Finding a wanted defect formation energy among nitrogen vacancies

Which of 14 nitrogen vacancies has a defect formation energy of 2.746 eV, within 0.100 eV? To answer this, the defect formation energy is computed with PBEsol, using GPAW, for one candidate at a time.

For each candidate, the outward shift of the neighbours has already been calculated. These values are given in the table that follows.

```
candidate   crystal structure                                                                                         defect  mean outward shift of neighbours (Å)
ZrSi2Ge3N8               R-3m                                                     N vacancy (next to 1 Si), cell of 27 atoms                                  0.01
Si3GeSn2N8                 Pm                                                      N vacancy (site 6 of 8), cell of 27 atoms                                 -0.11
InN               zinc blende                                                                    N vacancy, cell of 31 atoms                                 -0.05
ScAlInN3                 P3m1  N vacancy (next to 3 In and 3 Sc), −1.5% biaxial strain in the (0001) plane, cell of 23 atoms                                  0.00
B2PN                      R3m                                                                    N vacancy, cell of 27 atoms                                 -0.38
Ge3N4                    P31c                                                      N vacancy (site 3 of 4), cell of 27 atoms                                 -0.10
AlBN2                     R3m                                                      N vacancy (next to 1 B), cell of 27 atoms                                  0.52
Cu3N                ReO3 type                                                                    N vacancy, cell of 31 atoms                                 -0.11
ZrHfN2Cl2                   –                                     N vacancy (next to 3 Hf and 1 Zr), sheet, cell of 23 atoms                                  0.01
Ge3Sn3N8                  P-6                                            N vacancy (next to 2 Ge and 1 Sn), cell of 27 atoms                                 -0.15
Si3Ge3N8                 P31c                                            N vacancy (next to 1 Ge and 2 Si), cell of 27 atoms                                 -0.08
MgGeN2                   R-3m                                                                    N vacancy, cell of 27 atoms                                  0.02
SiGe5N8                  R-3m                                                     N vacancy (next to 4 Ge), cell of 27 atoms                                 -0.03
ScAl2InN4                P2/m                                      N vacancy (next to 3 Al, 1 In and 2 Sc), cell of 31 atoms                                  0.05
```

The choice is guided by earlier results for nitrogen vacancies, in which a larger outward shift of the neighbours was mostly accompanied by a higher defect formation energy.

For the first candidate, the N vacancy in InN, the calculated defect formation energy is 1.409 eV.

This is too low, so the next candidate should have a larger outward shift of the neighbours: the N vacancy in ScAl2InN4, with 0.05 Å. It gives 3.456 eV.

The last two results, joined by a straight line, indicate an outward shift of the neighbours of about 0.02 Å. The next candidate is therefore the N vacancy in MgGeN2, whose outward shift of the neighbours of 0.02 Å is closest, and the calculation gives 3.615 eV.

Here the rule of thumb fails: the N vacancy in MgGeN2 moves the result away from the target. The outward shift of the neighbours alone cannot predict the outcome, so the search proceeds. Because the last result is too high, the search moves to a crystal with a smaller outward shift of the neighbours, namely the N vacancy in SiGe5N8 (-0.03 Å). The result is 2.735 eV.

This crystal meets the target of 2.746 eV within the tolerance, and the search ends after four runs.